The aim here is to find the biaxial strain in the (001) plane at which La3TiAl2O9 (Cmmm) has a volume per atom of 11.428 Å³, to within 0.020 Å³. The runs were done with r2SCAN in VASP 6.6.1. Calculations are available only at the following settings: -0.8, 0, +0.8 and +1.6 %.

At 0 %, the starting point, the result is 11.332 Å³. The value so far is too low. Since stretching a crystal usually gives it more volume, the next setting to try is +1.6 %, which gives 11.545 Å³.

A straight-line estimate through the last two runs lands at about +0.72 %. Since +0.8 % is the nearest available setting, that was run next, giving 11.433 Å³. This is within the tolerance of the target, so the search stops here after three runs.